In this part I wanted to find out which of 14 crystals that contain scandium has a density of 3.4 g/cm³, within 0.1 g/cm³. I calculated the density for one candidate at a time with PET-OMat-S in UPET.

Before calculating anything, I listed the known mean atomic mass of every candidate.

| candidate | structure | mean atomic mass (u) |
|---|---|---|
| ScAgO2 | P6_3/mmc | 46.2 |
| MgSc | R-3m | 34.6 |
| ScGaIn2N4 | Cm | 50.0 |
| ScZrGaAu | F-43m | 100.7 |
| YSc4N5 | R-3m | 33.9 |
| YSc2In3N6 | Cm | 50.6 |
| Y2Sc5N7 | R-3m | 35.8 |
| KScO2 | R-3m | 29.0 |
| Sc3AlC | Pm-3m | 34.8 |
| Sc2InBN4 | P2/m | 33.9 |
| YScGaN3 | Cmmm | 40.9 |
| ScAl | CsCl type | 36.0 |
| Rb2ScAgBr6 | Fm-3m | 80.3 |
| YSc4AlInN7 | Imm2 | 36.3 |

Earlier results for crystals that contain scandium show that those with a higher mean atomic mass mostly have a higher density. I used this to guide my choice. I began the search with YSc2In3N6 and obtained 6.5 g/cm³. To bring the result down, I went to KScO2, which has a lower mean atomic mass (29.0 u). Its result was 3.4 g/cm³. So this is the crystal I was searching for, and I stopped at this point.